# Adjusting biaxial strain in the (0001) plane to reach a set mean nearest-neighbour distance for Ni3Se2 (R32)

The biaxial strain in the (0001) plane is sought at which Ni3Se2 (R32) has a mean nearest-neighbour distance of 2.369 Å (tolerance 0.002 Å). Runs are done with PBE in GPAW 26.7.0. Only -1.5, -1, -0.5 and 0 % are available as settings for the runs.

The initial calculation is made at -1.5 % and returns 2.347 Å. Status: the value is too low. It is known that stretching a crystal usually moves its atoms apart. Setting -1 % lies on the side this indicates, and its result is 2.357 Å. A straight line through the last two runs reaches the target at about -0.40 %. The nearest available setting, -0.5 %, gives 2.368 Å. That meets the target of 2.369 Å within the set tolerance, so no further runs are needed.